The biaxial strain in the (010) plane is varied until the density of ZrTiPb2O6 (Pmm2), calculated with PET-MAD-S 1.6 in UPET 0.3.1, lies within 0.02 g/cm³ of 7.58 g/cm³. Calculations are available only at -2.4, -1.2, 0, +1.2 and +2.4 %.

The first run, at 0 %, gives 7.83 g/cm³. +2.4 % comes next and gives 7.59 g/cm³. It was chosen because the value so far is too high and stretching a crystal usually lowers its density. This is within the tolerance, so the search ends after two runs.